The aim is to establish, by PBEsol calculations in the unnamed plane-wave code, the pressure at which the volume per atom of LaAgSO (P3m1) equals 21.037 Å³ to within 0.020 Å³. The settings that can be calculated are 0, 0.5, 1 and 1.5 GPa. Values in between cannot be run.

We began at 0 GPa, which gives 21.405 Å³. The value so far is too high. Since pressure lowers the volume per atom, the next setting is 0.5 GPa, on the side this indicates. It gives 21.281 Å³. On a linear estimate the target lies at roughly 1.48 GPa, so the next run was at 1.5 GPa. It gives 21.042 Å³. This meets the target of 21.037 Å³ within tolerance. The search is complete after three runs.